# Pressure and the lattice parameter a of MgZrTiO5 (Cmc2_1)

For MgZrTiO5 (Cmc2_1), the pressure is sought that gives a lattice parameter a of 3.92 Å to within 0.01 Å. Each setting is evaluated with rigid-ion Morse in LAMMPS. Runs can be carried out at 0, 2, 4 and 8 GPa, and at no other settings.

The search begins at 2 GPa, where the result is 3.95 Å.

As the result is too high and pressure usually shortens the lattice parameters, the search moves to 8 GPa. That run gives 3.92 Å.

With this value inside the tolerance, no further runs are needed.